Problem: at which pressure does the volume per atom of TaVS5 (I4mm) reach 30.69 Å³, to within 0.10 Å³? We answer this with PBEsol calculations in GPAW. Keep in mind that calculations are available only at 0, 1, 2, 3 and 4 GPa, so the answer has to be one of these settings.

The calculation at 2 GPa comes out at 29.93 Å³. So far the result is too low. Recall that pressure lowers the volume per atom. Following that, we try 1 GPa next and obtain 30.48 Å³. Not far enough yet. A run further along, at 0 GPa, yields 31.04 Å³. Between 0 GPa and 1 GPa there is no further setting to try, and neither of them is within the tolerance of the target, which lies between their results. The best we can report is 1 GPa, giving 30.48 Å³. If we draw a straight line between the two results, it crosses 30.69 Å³ near 0.6 GPa.